Picking out a crystal with the right effective electron mass from crystals that contain mercury

Our goal is a crystal with an effective electron mass of 0.9 mₑ, within 0.1 mₑ, chosen from 10 crystals that contain mercury. The calculations use PBE in GPAW 26.7.0, and we run them for one candidate at a time.

Here are the candidates together with their band gaps, taken from earlier calculations.

| candidate | structure | band gap (eV) |
|---|---|---|
| Be2CdHgTe4 | P3m1 | 0.81 |
| In2HgAs2Br2 | C2 | 1.26 |
| Zn4HgTe5 | Imm2 | 0.59 |
| ZrHgB2O6 | R-3 | 2.40 |
| ZnHgS2 | P3m1 | 0.43 |
| Zn3HgSe2S2 | P3m1 | 0.67 |
| Zn2Cd3HgTe6 | P3m1 | 0.30 |
| Hg2B2O5 | P-1 | 2.59 |
| ZnCdHg2S4 | Cm | 0.35 |
| CdHgPCl | Pmm2 | 0.91 |

Earlier calculations on crystals that contain mercury show a trend that guides our choice: crystals of this kind with a larger band gap mostly have a larger effective electron mass. To begin, we calculate In2HgAs2Br2 and obtain an effective electron mass of 0.3 mₑ. Since the value is too low, a crystal with a larger band gap is chosen next. This is Hg2B2O5, with 2.59 eV, and it gives 0.9 mₑ. This lies close enough to 0.9 mₑ, so the search ends with this crystal after two runs.